The aim was to find which of 12 crystals of three elements had a formation energy of −0.60 eV/atom, within 0.08 eV/atom. The formation energy was calculated for one candidate at a time with PBE in VASP.

Values of the mean nearest-neighbour distance from earlier calculations are given below for all candidates.

```json
[
  {"candidate": "SrRuSe3", "structure": "cubic perovskite", "mean nearest-neighbour distance (Å)": 2.6960},
  {"candidate": "SrMnSi2", "structure": "I4/mmm", "mean nearest-neighbour distance (Å)": 2.6601},
  {"candidate": "Pb5Te4S", "structure": "R3m", "mean nearest-neighbour distance (Å)": 3.0168},
  {"candidate": "GeSb2Te4", "structure": "R-3m", "mean nearest-neighbour distance (Å)": 3.0216},
  {"candidate": "ScZn3Ag4", "structure": "Im-3m", "mean nearest-neighbour distance (Å)": 2.8271},
  {"candidate": "Cd3SeS2", "structure": "Cm", "mean nearest-neighbour distance (Å)": 2.5890},
  {"candidate": "Hf8C5N", "structure": "C222", "mean nearest-neighbour distance (Å)": 2.2680},
  {"candidate": "ScInN2", "structure": "C2/m", "mean nearest-neighbour distance (Å)": 2.2801},
  {"candidate": "V6PdSi", "structure": "Pm-3", "mean nearest-neighbour distance (Å)": 2.4106},
  {"candidate": "LiNbO2", "structure": "P-3m1", "mean nearest-neighbour distance (Å)": 2.0521},
  {"candidate": "TiVC", "structure": "R3m", "mean nearest-neighbour distance (Å)": 2.0487},
  {"candidate": "WMoO5", "structure": "Amm2", "mean nearest-neighbour distance (Å)": 1.9103}
]
```

For crystals of three elements, a larger mean nearest-neighbour distance had mostly gone with a higher formation energy in earlier results, and this was used to decide which candidate to try.

For ScZn3Ag4, the first candidate, the formation energy came out as −0.03 eV/atom.

The result was too high. Next came Cd3SeS2, with a smaller mean nearest-neighbour distance of 2.5890 Å, which gave −0.63 eV/atom.

Its result matched −0.60 eV/atom within the tolerance, which made it the crystal looked for.